The task is to find the share of In replaced by Ga at which the density of AlIn2As2P (Imm2) reaches 4.618 g/cm³, to within 0.020 g/cm³. Calculations with PBEsol in the unnamed code are used to answer it. Calculations can only be run at the following settings: 0, 25, 50, 75 and 100 %.

We began at 25 %, which gives 4.712 g/cm³. Too high, and the direction is not yet known, so a second point was taken at 0 %, giving 4.793 g/cm³. On a linear estimate the target lies at roughly 54 %, so the next run was at 50 %. It gives 4.625 g/cm³. This meets the target of 4.618 g/cm³ within tolerance. The search is complete after three runs.